Picking a crystal from crystals that contain oxygen to match a set elastic constant C12

Problem: which of 8 crystals that contain oxygen has an elastic constant C12 of 91.07 GPa, within 2.00 GPa? I calculate the elastic constant C12 with PBEsol+U in SIESTA, one candidate at a time.

I start from the volumes per atom found in earlier calculations, listed here for each candidate.

```json
[
  {"candidate": "SrTiO3", "structure": "cubic perovskite", "volume per atom (Å³)": 12.1},
  {"candidate": "ScIn2Cu3O6", "structure": "P-3m1", "volume per atom (Å³)": 13.5},
  {"candidate": "ZnO", "structure": "rock salt", "volume per atom (Å³)": 9.6},
  {"candidate": "NiO", "structure": "R-3m", "volume per atom (Å³)": 9.1},
  {"candidate": "SnO", "structure": "rock salt", "volume per atom (Å³)": 16.2},
  {"candidate": "GaInCu2O4", "structure": "P-3m1", "volume per atom (Å³)": 12.5},
  {"candidate": "GaIn2Cu3O6", "structure": "P-3m1", "volume per atom (Å³)": 13.0},
  {"candidate": "Li2MoSnO6", "structure": "R-3", "volume per atom (Å³)": 10.7}
]
```

I choose using a trend from earlier results for crystals that contain oxygen: where the volume per atom is larger, the elastic constant C12 is mostly lower.

My first choice is ScIn2Cu3O6, which gives 74.05 GPa. Too low. I move to a smaller volume per atom and choose SrTiO3 (12.1 Å³), which gives 94.03 GPa. A linear estimate from the last two results gives a volume per atom of about 12.3 Å³. The closest remaining candidate is GaInCu2O4 (12.5 Å³), which yields 84.83 GPa. Answer: no match found. Going by the results so far and the rule I followed, the volume per atom of the wanted crystal should lie between 12.1 Å³ and 12.5 Å³. No untried candidate falls in this interval. The nearest value came from SrTiO3, with 94.03 GPa.